We asked at which pressure the density of SrCaO2 (R-3m) reaches 4.385 g/cm³, to within 0.020 g/cm³, and answered this with CHGNet 0.3.0 calculations in the chgnet package. Only the settings 0, 2, 4 and 6 GPa are accessible in these calculations.

At 4 GPa, the first calculation yields 4.353 g/cm³.

At this point the value is too low. It is known that pressure raises the density. Following this, we chose 6 GPa, which gives 4.433 g/cm³. Settings 4 GPa and 6 GPa are adjacent, and their results enclose the target of 4.385 g/cm³. Neither is close enough, however. The best available choice is 4 GPa, which gives 4.353 g/cm³. Drawing a straight line between the two results, one would expect the target near 4.8 GPa.